To find which of 11 crystals of space group Cm had an effective electron mass of 0.14 mₑ (tolerance 0.02 mₑ), I calculated the effective electron mass candidate by candidate using GPAW with PBEsol. Values of band gap for all candidates were available from earlier calculations, as follows:

```
candidate,band gap (eV)
AlGa4As5,0.67
Ge2B12C,0.60
NaLiY2S4,1.57
Hf2Pt2SeS7,0.45
MgCd2HgSe4,0.55
AlGa2SbAs2,0.55
Al2Ga5InAs8,0.39
Cd5HgSe3S3,0.44
Zn4TeS3,0.86
Sb2As2Te3S3,0.43
ZrHf2TiO8,2.94
```

Earlier results for crystals of space group Cm showed that those with a larger band gap mostly had a larger effective electron mass, so I used that to guide the choice.

1. The first candidate was Ge2B12C, and its effective electron mass came out as 0.30 mₑ.
2. The result was above the target, so the next candidate needed a smaller band gap. I chose Al2Ga5InAs8 (0.39 eV), which gave 0.04 mₑ.
3. The last two points, on a straight line, pointed to a band gap of about 0.47 eV. Among the remaining crystals, Hf2Pt2SeS7 with 0.45 eV was closest. It gave 0.41 mₑ.
4. Since the value was too high, I went for Sb2As2Te3S3, with a smaller band gap of 0.43 eV. It came out at 0.14 mₑ.

With this crystal inside the tolerance, the search was complete after four runs.